Finding the pressure that gives Cs2SiF6 (Fm-3m) a desired density

This section seeks the pressure at which Cs2SiF6 (Fm-3m) attains a density of 4.653 g/cm³, to within 0.060 g/cm³, using PBEsol as implemented in GPAW. Calculations are available only at 0, 2.5, 5 and 10 GPa, so the answer can be given only in terms of these settings.

A first calculation at 0 GPa gives a value of 3.929 g/cm³.

The present value is too low. Given that pressure raises the density, the appropriate step is towards 5 GPa, and the run at that setting returned 4.619 g/cm³. The result is thus within the tolerance, which concludes the search after two runs.